Target density within crystals of space group P3m1 that contain nitrogen

Looking for a density of 7.4 g/cm³ within 0.3 g/cm³ among 12 crystals of space group P3m1 that contain nitrogen, calculating one candidate at a time with PBE in CP2K 2026.2. The candidates with their known mean atomic mass:

| candidate | mean atomic mass (u) |
|---|---|
| ScBN2 | 20.9 |
| Ga3AsPN | 54.8 |
| TiNbCN | 41.7 |
| GaBSbN3 | 40.7 |
| Zr3Mo3C2N4 | 53.5 |
| ZnSnN2 | 53.0 |
| NbWCN | 75.7 |
| CdGePN | 57.5 |
| GaBPN | 31.4 |
| HgSnAsN | 102.1 |
| HfWN2 | 97.6 |
| AlGa5N6 | 38.3 |

Earlier results for crystals of space group P3m1 that contain nitrogen show that those with a higher mean atomic mass mostly have a higher density, which helps pick the next candidate.

1. We started with TiNbCN. Its density comes out at 6.3 g/cm³.
2. Below target. Next is Zr3Mo3C2N4, with a higher mean atomic mass (53.5 u). Result: 7.6 g/cm³.

So this crystal is the one the search was after. Done after two runs.